**Searching point defects in crystals that contain lithium for a target maximum atomic orbital moment**

Among 8 point defects in crystals that contain lithium, we look for one with a maximum atomic orbital moment of 0.595 μB, within 0.010 μB. Each candidate is calculated in turn with PBEsol+SOC in VASP 6.6.1. Each crystal structure had been relaxed with r2SCAN beforehand.

The candidates and their maximum atomic spin moments, as found in earlier calculations, are these:

```
candidate,crystal structure,defect,max. spin moment of an atom (μB)
Li6PBrO5,F-43m,"P vacancy, cell of 51 atoms",1.0
LiO,P6_3/mmc,"Fe-doped, cell of 72 atoms",2.9
LiLa2FeO6,R-3,"Hf-doped, cell of 40 atoms",2.2
Li2O,Pnma,12.5% P,0.3
LiNbO3,R-3,"Ru-doped, cell of 40 atoms",1.8
LiTaO3,R3c,"Fe-doped, cell of 40 atoms",3.2
Li3TaO4,I-43m,"Zn-doped, cell of 32 atoms",0.4
Li3AlGa2O6,C2/m,"Ni-doped, cell of 48 atoms",0.9
```

Among point defects in crystals that contain lithium, a larger maximum atomic spin moment has mostly gone with a larger maximum atomic orbital moment in earlier results, and the search uses this.

Starting with the P vacancy in Li6PBrO5, we obtain a maximum atomic orbital moment of 0.019 μB.

Too low. The next candidate should have a larger maximum atomic spin moment, so we take Fe-doped LiO (2.9 μB). Its result is 0.591 μB.

The search stops here, since this crystal meets the requirement. It took two runs.